Finding the biaxial strain in its plane that gives ZnO (single layer) a set minimum direct gap

Target: a minimum direct gap of 3.40 eV for ZnO (single layer), within 0.03 eV. Calculations with PBEsol in Quantum ESPRESSO 7.5 search over biaxial strain in its plane. Available settings for runs: 0, +0.75, +1.5 and +3 %, and none in between.

Starting at 0 % gives 3.53 eV. The first run used the extreme setting and gave a value that is too high, so only settings on one side remain. The next is +0.75 %, which gives 3.40 eV. That meets the target of 3.40 eV within tolerance. The search stops here, after two runs.